Matching a target density of states near the Fermi level within crystals that contain lead

The study searches 9 crystals that contain lead for one with a density of states near the Fermi level of 0.42 states/eV per atom, within 0.01 states/eV per atom. We compute the density of states near the Fermi level for one candidate after another, using PBE in ABINIT 10.8.3.

Earlier calculations give the volume per atom of each candidate, as the table lists.

```json
[
  {"candidate": "SnPb3", "structure": "Fm-3m", "volume per atom (Å³)": 31.2},
  {"candidate": "ZrNbPb2O6", "structure": "Fm-3m", "volume per atom (Å³)": 14.2},
  {"candidate": "ZnPb3", "structure": "Fm-3m", "volume per atom (Å³)": 28.8},
  {"candidate": "TlPb3", "structure": "Fm-3m", "volume per atom (Å³)": 32.0},
  {"candidate": "Al2Pb", "structure": "I4/mmm", "volume per atom (Å³)": 22.6},
  {"candidate": "Ti4ZnPbC2", "structure": "P-6m2", "volume per atom (Å³)": 14.9},
  {"candidate": "GaPb3", "structure": "Fm-3m", "volume per atom (Å³)": 29.5},
  {"candidate": "SiPb", "structure": "I-4m2", "volume per atom (Å³)": 24.7},
  {"candidate": "TiNbPb2O6", "structure": "P4mm", "volume per atom (Å³)": 13.1}
]
```

Earlier results for crystals that contain lead show that those with a larger volume per atom mostly have a higher density of states near the Fermi level. This guides the choice of candidates. The search starts with SiPb and yields 0.50 states/eV per atom. Too high. The next candidate, Ti4ZnPbC2, has a smaller volume per atom (14.9 Å³) and yields 0.49 states/eV per atom. Since the value lies above the target, we choose a smaller volume per atom and calculate TiNbPb2O6 (13.1 Å³), which gives 0.29 states/eV per atom. A linear estimate from the last two results suggests a volume per atom of about 14.3 Å³. Among those left, ZrNbPb2O6 is nearest, at 14.2 Å³. Its result is 0.40 states/eV per atom. The search rule, applied to the results so far, puts the volume per atom of the wanted crystal between 14.2 Å³ and 14.9 Å³. No remaining candidate has a volume per atom in that window, so the screening stops here. The nearest value comes from ZrNbPb2O6, with 0.40 states/eV per atom.